Among 12 crystals of four elements, we look for a volume per atom of 11.90 Å³, give or take 0.40 Å³. The candidates are calculated one after another using r2SCAN in VASP. The table below gives the known mean atomic mass of each candidate.

| candidate | structure | mean atomic mass (u) |
|---|---|---|
| Zr2AlRh4Sb | R-3m | 93 |
| LaFe3B4O12 | R32 | 27 |
| LiAgAuSn | F-43m | 108 |
| GaInCu2O4 | P2/m | 47 |
| YSc2GaN4 | P4/mmm | 38 |
| Ba2ScSnO6 | Fm-3m | 53 |
| Cu2HgSiS4 | Pmn2_1 | 61 |
| Al3In2B3N8 | Pm | 28 |
| ZrHfSO | P3m1 | 79 |
| Al4SbAsP2 | Pmm2 | 46 |
| ZrTi2MoGe4 | C2/m | 72 |
| LiCdPtSn | F-43m | 108 |

Among crystals of four elements, a higher mean atomic mass has mostly gone with a larger volume per atom in earlier results, which helps us decide what to try. We start with LaFe3B4O12, whose volume per atom comes out as 10.26 Å³. We need to go up, so we try a higher mean atomic mass: YSc2GaN4 at 38 u, which gives 11.99 Å³. That matches the target of 11.90 Å³, so this is the crystal we were looking for, found after two runs.